At which thickness of a film with (110) faces does the electron affinity of ZnS (zinc blende) reach 3.678 eV, within 0.020 eV? PBEsol calculations in VASP answer this. Only 3.8, 7.6, 11.4 and 15.2 Å are available as settings for the runs.

At 15.2 Å, the first result is 3.737 eV. The first run used an end setting of the range and its result was too high, so only settings on one side remain. The next is 11.4 Å, which gives 3.675 eV. That meets the target 3.678 eV within the tolerance. Search complete after two runs.